**Matching a target formation energy within a set of crystals of space group Pmma that contain silicon**

We want to find, among 10 crystals of space group Pmma that contain silicon, one whose formation energy is −0.563 eV/atom to within 0.100 eV/atom. Each candidate is calculated in turn with MACE-MPA-0 in MACE 0.3.16.

The table below collects the volume per atom for every candidate, taken from earlier calculations.

| candidate | volume per atom (Å³) |
|---|---|
| Ni3PdSiGe | 12.6 |
| HfSiO4 | 23.2 |
| ZrPtSi2 | 16.5 |
| Co3PdSiGe | 12.3 |
| Sr6SiGeO2 | 25.7 |
| Zr3HfSi4 | 18.1 |
| ZrHfSi4 | 16.4 |
| PdIr3SiGe | 14.5 |
| ZrSiO4 | 23.7 |
| SiC | 10.7 |

Among crystals of space group Pmma that contain silicon, a larger volume per atom has mostly gone together with a lower formation energy in earlier results. We use this to choose the next candidate.

For SiC, the first candidate, the calculation yields 0.164 eV/atom. That is too high, so a crystal with a larger volume per atom is next: PdIr3SiGe, whose volume per atom is 14.5 Å³. It gives −0.213 eV/atom. From a straight line through the previous two points, the target should correspond to a volume per atom near 18.0 Å³. Zr3HfSi4, with 18.1 Å³, is the closest candidate left and comes out at −0.539 eV/atom. This crystal therefore fulfils the search, which ends after three runs.